At which biaxial strain in the (001) plane does the minimum direct gap of Ba2YInSe5 (Cmc2_1) reach 2.48 eV, within 0.02 eV? We answer this with calculations using PBE0@PBE in GPAW 26.7.0. Before these calculations, the crystal structures had been relaxed with a different method, r2SCAN. Runs are available at 0, +1.5, +3 and +4.5 % and at no other settings.

Starting at 0 %, the calculation returns 2.70 eV. The value from the first run, made at the end of the range, is too high. The remaining settings all lie on one side, so +3 % comes next. It yields 2.49 eV. This lies within the tolerance, so we are done.